Calculations with SevenNet-l3i5 in SevenNet are run on 15 crystals that contain copper in turn. The aim is a volume per atom of 11.13 Å³. The tolerance is 0.50 Å³.

The mean atomic mass of every candidate is already known and is listed below.

| candidate | structure | mean atomic mass (u) |
|---|---|---|
| BaCuP | P6_3/mmc | 77.28 |
| ZnAlCuAs2 | Pmmm | 61.15 |
| GaCuSO | P3m1 | 45.33 |
| InCu2Au | F-43m | 109.72 |
| Ga2Cu4O7 | P6_3/mmc | 38.89 |
| BaSrLa2Cu2B2O10 | P4 | 45.08 |
| Al5Ni2Cu2Pt | P3m1 | 57.45 |
| NaNb2CuO6 | R3 | 36.83 |
| KCuH2O2 | Amm2 | 22.78 |
| SrLa2Cu2O6 | I4/mmm | 53.50 |
| Al3Cu5 | P-6m2 | 49.83 |
| Ga2CuAgSe4 | I-4 | 78.34 |
| AlCuIrRu | P4mm | 95.95 |
| LaGdCuO4 | Cmcm | 60.53 |
| Cu5AuSn2 | Pmm2 | 94.02 |

Among crystals that contain copper, a higher mean atomic mass mostly goes with a larger volume per atom. The search uses this to choose the next candidate.

1. The first candidate is BaSrLa2Cu2B2O10. Its volume per atom comes out as 13.09 Å³.
2. The value is too high. Ga2Cu4O7 is calculated next, because its mean atomic mass of 38.89 u is lower. The result is 11.35 Å³.

Its result matches the target of 11.13 Å³ within the tolerance. This crystal is the one sought.